# Finding the biaxial strain in the (0001) plane that gives Ba2BiSbO6 (R-3) the wanted density

Let's find, for Ba2BiSbO6 (R-3), the biaxial strain in the (0001) plane at which the density is 7.36 g/cm³, allowing 0.01 g/cm³ either way. The calculations are done with PET-MAD-S 1.6 in UPET. Our options for the calculation are -1, -0.5, 0, +0.5 and +1 %. Any answer has to be one of these.

The first run, at 0 %, gives 7.40 g/cm³.

We are too high at this point. The physics helps here: stretching a crystal usually lowers its density. So we move to +0.5 %, and that gives 7.36 g/cm³. Here the result is inside the tolerance, and the search is done after two runs.